Finding the biaxial strain in the (10-10) plane that gives Li2NbBiO6 (R3) a target in-plane stress

The study seeks the biaxial strain in the (10-10) plane at which Li2NbBiO6 (R3) has an in-plane stress of 1.930 GPa, within 0.500 GPa. We run PBE in VASP to find it. Runs are available at -2, -1, +1 and +2 % and at no other setting.

We start at +2 % and obtain 4.314 GPa. With the value too high, the study turns to the side that the physics favours, because more stretching needs more tensile stress. It runs +1 % and obtains 2.240 GPa. This falls inside the tolerance, and no further run is needed.